Crystals that contain barium: looking for a suitable density of states near the Fermi level

To find a crystal with a density of states near the Fermi level of 0.660 states/eV per atom (within 0.040 states/eV per atom) among 11 crystals that contain barium, I ran PBE calculations in FLEUR, one candidate after another. These calculations start from structures relaxed earlier with PBEsol. Here are the candidates with their mean atomic mass, which we already know:

| candidate | mean atomic mass (u) |
|---|---|
| BaPd2As2 (I4/mmm) | 100 |
| BaSi2 (P-3m1) | 64 |
| Ba3Hf3Al2 (P-4m2) | 125 |
| Ba2N (R-3m) | 96 |
| Ba2TaRuO6 (P4/mmm) | 65 |
| BaGe (Cmcm) | 105 |
| BaSn5 (P6/mmm) | 122 |
| BaLa2Zr (P-6m2) | 127 |
| BaPb (Cmcm) | 172 |
| Ba2TiNbO6 (P4/mmm) | 51 |
| BaIn2AgIr (I4mm) | 133 |

I chose candidates with one trend in mind: in earlier results for crystals that contain barium, those with a higher mean atomic mass tend to have a higher density of states near the Fermi level. I started with BaSi2, which came out at 0.382 states/eV per atom. With the result too low, I turned to Ba2N, which has a higher mean atomic mass (96 u), and obtained 0.651 states/eV per atom. With 0.651 states/eV per atom, Ba2N is within range of 0.660 states/eV per atom, which ended the search after two runs.